For LiF (rock salt), the mean nearest-neighbour distance should come to 2.0015 Å, within 0.0007 Å, and the task is to find the share of F replaced by H that does this. Calculations are made with PBEsol in VASP. Runs are possible only at the following settings: 0, 33.3, 50, 83.3 and 100 %.

At 100 % the result is 1.9868 Å. The value from the first run, taken at an end of the range, was too low. The settings left to try all lie on the same side of it. Of these, 50 % is next, with a result of 1.9881 Å. That moved toward the target without reaching it. Going further, to 33.3 %, gives 1.9935 Å. From the last two runs, a linear estimate gives 9 %. The closest setting available is 0 %, and it gives 2.0015 Å. This lies within the tolerance of the target, so the search ends here.